The uniaxial stress of MnCO3 (R-3c) is to reach 1.5 GPa, within 0.2 GPa, by choice of the strain along [0001] under uniaxial stress. Runs use PBEsol in VASP. The available settings are limited to -2, -1, +1 and +2 %.

A first run at -1 % yields -0.9 GPa. The value so far is too low. Since more stretching needs more tensile stress, the next run uses +1 %, which gives 0.9 GPa.

A straight line through the last two runs reaches the target at about +1.7 %. The nearest available setting, +2 %, gives 1.8 GPa. No available setting gives 1.5 GPa within the tolerance. It falls between the results for +1 % and +2 %, and the closer of these is +2 %, with 1.8 GPa. Linear interpolation suggests about +1.7 %.